Which of 8 crystals of space group C2/m that contain copper has a Fermi velocity of 3.17 ×10⁵ m/s, within 0.30 ×10⁵ m/s? The Fermi velocity was calculated for one candidate at a time with PBE in FLEUR MaX-R8.1. Structural relaxation was carried out beforehand with PBEsol, and the resulting structures were used without further change.

Each candidate is listed below together with its known mean atomic mass.

```
candidate  mean atomic mass (u)
In2CuSn                   103.0
NiCu3                      62.3
CoNi2Cu                    60.0
Cu3Pt                      96.4
CuSn3                     104.9
Cu3Ir                      95.7
Cu3Ru                      72.9
In2Cu                      97.7
```

Earlier results for crystals of space group C2/m that contain copper show that those with a higher mean atomic mass mostly have a higher Fermi velocity. This tendency guides the choice of the next candidate. Starting with In2CuSn, the result is 11.14 ×10⁵ m/s. The next candidate is CoNi2Cu, selected for its lower mean atomic mass of 60.0 u, since the previous value was too high. Its result is 2.68 ×10⁵ m/s. Linear estimate from the last two points: target at a mean atomic mass of about 62.5 u. Closest remaining candidate: NiCu3, at 62.3 u. Result: 5.05 ×10⁵ m/s. With three runs completed, the search is closed without a result. The wanted crystal is expected to have a mean atomic mass somewhere between 60.0 u and 62.3 u, according to the results and the rule followed throughout, and no untried candidate meets this condition. The closest value was 2.68 ×10⁵ m/s, found for CoNi2Cu.